**Target effective hole mass among crystals that contain molybdenum**

The aim is to find, among 11 crystals that contain molybdenum, one with an effective hole mass of 0.64 mₑ (tolerance 0.01 mₑ). Candidates are calculated one by one using LDA in SIESTA. Structures were taken as relaxed with PBE+D3(BJ) prior to the calculations reported here. Previous calculations supply the band gap of each candidate, shown in the table that follows.

| candidate | structure | band gap (eV) |
|---|---|---|
| WMoSe2S2 | P3m1 | 0.68 |
| WMoSe3S | Pmn2_1 | 0.75 |
| W3MoS8 | Cm | 0.81 |
| WMo3S8 | Pmm2 | 0.72 |
| WMo3Se4S4 | Cm | 0.72 |
| Mo4Te2Se3S3 | Pm | 0.51 |
| WMoTeS3 | P3m1 | 0.44 |
| W3MoSe6S2 | P3m1 | 0.57 |
| Mo4TeSe4S3 | Cm | 0.55 |
| Mo4Te3Se2S3 | Pm | 0.56 |
| WMo2SeS5 | P3m1 | 0.69 |

Among crystals that contain molybdenum, a larger band gap has mostly gone with a smaller effective hole mass in earlier results. The search used this as a guide.

Starting with WMo3Se4S4, the calculated effective hole mass is 0.80 mₑ. As the result exceeds the target, the next candidate has a larger band gap. W3MoS8 (0.81 eV) yields 0.64 mₑ. The search ends with this crystal, whose result is within the tolerance.